The question is which of 10 crystals of four elements has a minimum direct gap within 0.200 eV of 1.308 eV. Calculations with HSE06 in the unnamed plane-wave code are made for one candidate after another. Before these calculations, all structures were relaxed with PBE.

The following table lists the mean atomic mass, which is known for every candidate.

```json
[
  {"candidate": "SrLa4PbO8", "structure": "Amm2", "mean atomic mass (u)": 70},
  {"candidate": "LaScSi2O7", "structure": "C2", "mean atomic mass (u)": 32},
  {"candidate": "LiLaTiO4", "structure": "P4/nmm", "mean atomic mass (u)": 37},
  {"candidate": "Zr2HfTiS8", "structure": "P-4m2", "mean atomic mass (u)": 55},
  {"candidate": "Cs2NaPb3I9", "structure": "P-3m1", "mean atomic mass (u)": 137},
  {"candidate": "BaCaSn2O6", "structure": "P4/mmm", "mean atomic mass (u)": 51},
  {"candidate": "KLaZr2O6", "structure": "Pmm2", "mean atomic mass (u)": 46},
  {"candidate": "Sc2Zn2CdO6", "structure": "R3m", "mean atomic mass (u)": 39},
  {"candidate": "GeSn2Te2Se", "structure": "P3m1", "mean atomic mass (u)": 107},
  {"candidate": "KLaTi2O6", "structure": "Pmm2", "mean atomic mass (u)": 37}
]
```

Earlier results for crystals of four elements show that those with a higher mean atomic mass mostly have a smaller minimum direct gap. This guides the choice of candidates.

The first candidate, GeSn2Te2Se, gives 0.615 eV. A result that is too low calls for a lower mean atomic mass. The candidate Zr2HfTiS8 has 55 u. It yields 1.208 eV. This crystal is therefore the one that was sought.